Goal: a volume per atom of 15.037 Å³ for Pt (fcc), within 0.005 Å³, by adjusting the strain along [110] under uniaxial stress. Calculations: PBEsol, the unnamed code. I have -2.4, -1.6, -0.8 and 0 % to choose from when setting up runs, and nothing in between.

I started at −1.6 %, which gives 14.978 Å³.

The result so far is too low. Since stretching a crystal usually gives it more volume, I moved to 0 %, which gives 15.037 Å³. The target of 15.037 Å³ is met within the tolerance, and the search stops.